## Pressure as a control on the lattice parameter a of CdAu3 (Cu3Au type)

Using PBE in VASP 6.6.1, we look for the pressure that brings the lattice parameter a of CdAu3 (Cu3Au type) to 4.14 Å, within 0.01 Å. Runs are available at 0, 3, 6 and 12 GPa and at no other setting, so the answer must be one of these.

We start with 0 GPa and obtain 4.20 Å. The last value is too high, and pressure usually shortens the lattice parameters. So we step to 3 GPa, where the calculation returns 4.17 Å. A linear estimate from the last two runs points to about 6.0 GPa. We run at 6 GPa, the closest setting we have, and get 4.14 Å. That value lies close enough to the target, 4.14 Å, and we stop after three runs.

The table below lists every run described above, in the order in which we made them.

| pressure (GPa) | a (Å) |
|---|---|
| 0 | 4.20 |
| 3 | 4.17 |
| 6 | 4.14 |